# Screening crystals that contain tantalum for a target bulk modulus

We seek a crystal with a bulk modulus of 283.51 GPa, within 5.00 GPa, among 10 crystals that contain tantalum. Each candidate is calculated in turn with PET-OMat-S, using UPET.

The starting point is the volume per atom of each candidate, taken from earlier calculations. The table lists them.

```
candidate     structure  volume per atom (Å³)
Hf3TaSiGe          Ama2                 18.36
TaIrSn     half-Heusler                 20.14
TaFeNiPt           P4mm                 14.12
TaMnSi4            C2/m                 13.26
TaNbVC3            Imm2                 10.66
Ta3Co7W3            R3m                 13.22
Ta3VP4             Pmm2                 15.34
Ta2NbC3          I4/mmm                 11.30
Ta2AlCu          P4/mmm                 15.88
TiTaNbN3          P-62c                 11.20
```

Earlier results for crystals that contain tantalum show that the volume per atom and the bulk modulus mostly move in opposite directions. This trend guides the choice of candidates. For the first candidate, TaMnSi4, the bulk modulus is 175.26 GPa. Since the result is too low, a candidate with a smaller volume per atom is chosen. TaNbVC3 has a volume per atom of 10.66 Å³ and gives 286.49 GPa. This is the crystal that was looked for. No further candidate needs to be examined.